The minimum direct gap across crystals that contain indium and how to locate a target value

Which of these 12 crystals that contain indium has a minimum direct gap of 0.730 eV, within 0.070 eV? We calculate the minimum direct gap with WC in SIESTA, one candidate at a time.

Before starting, it helps to look at what is already known. The formation energy of each candidate has been calculated before and is given below.

```
candidate  structure  formation energy (eV/atom)
ScIn5N6         P31m                     -0.4410
ScIn3O6           R3                     -2.1195
InAsO4        I4_1/a                     -1.3040
InF3           Fm-3m                     -2.1234
YIn2N3         P-3m1                     -0.7127
LuInO3          C2/m                     -2.5554
KInS2         I4/mcm                     -1.0154
AlInAs2          R3m                     -0.3259
YInN2            R3m                     -0.9382
In6AsP5         C222                     -0.2001
ScInO3          R-3c                     -2.5731
Ga2InAs2P       P3m1                     -0.2858
```

Among crystals that contain indium, a higher formation energy has mostly gone with a smaller minimum direct gap in earlier results. This tells us where to look first.

For In6AsP5, our first candidate, the calculation gives 0.372 eV. Too low. We therefore choose YIn2N3, with a lower formation energy of -0.7127 eV/atom, and obtain 0.868 eV. Fitting a straight line through the last two points, we aim for a formation energy of about -0.5701 eV/atom. That leads us to ScIn5N6 (-0.4410 eV/atom), which gives 0.709 eV. So this crystal fits the target within the tolerance, and we stop here.